This part of the data set records a search for the strain along [100] under uniaxial stress that brings the uniaxial stress of Ba2SrTi3O9 (Pmm2) to -0.873 GPa, to within 0.200 GPa, using calculations with PBE in Quantum ESPRESSO. The settings available for runs are -1, -0.5, +0.5 and +1 %, and each run uses exactly one of them.

The search begins at +0.5 %, where the result is 0.944 GPa. The value so far was too high, and since more stretching needs more tensile stress, the search moved to -1 %, which gave -1.878 GPa.

According to a linear estimate based on the last two runs, the target is reached at about -0.47 %. The nearest available setting is -0.5 %, where the result is -0.935 GPa. The result falls within the tolerance around the target -0.873 GPa, which ended the search after three runs.